My aim is a crystal among 12 crystals of three elements with a mean nearest-neighbour distance of 1.95 Å, give or take 0.02 Å. I run r2SCAN+D3(BJ)-ATM calculations in the unnamed plane-wave code for one candidate after another.

The mean atomic mass of each candidate is already known and is listed below.

```
candidate,mean atomic mass (u)
Ti3NbGe2 (I4mm),64
ScGaO3 (R3c),33
MgZnO2 (R-3m),30
Ga4Se3S (Cm),68
Zr3SnS8 (Imm2),54
Mo2Se3S (P-3m1),77
Bi2SeO6 (Ccce),66
Ge3SnS8 (I-42m),49
H16Se2C11 (P-1),11
ZnCdO2 (R3m),52
TaNb3P4 (C2),73
In3AsP2 (Imm2),80
```

Among crystals of three elements, earlier results show that a higher mean atomic mass mostly goes with a larger mean nearest-neighbour distance. I let this guide which candidate to try.

The first candidate is H16Se2C11, with a mean nearest-neighbour distance of 1.19 Å. The value is below the target. I therefore chose Ge3SnS8, with its higher mean atomic mass of 49 u, and got 2.25 Å. From a linear estimate over the last two runs, the mean atomic mass should be about 38 u. The closest remaining candidate is ScGaO3 at 33 u, which gives 1.95 Å. This crystal is the one that matches the target of 1.95 Å, so the search is complete.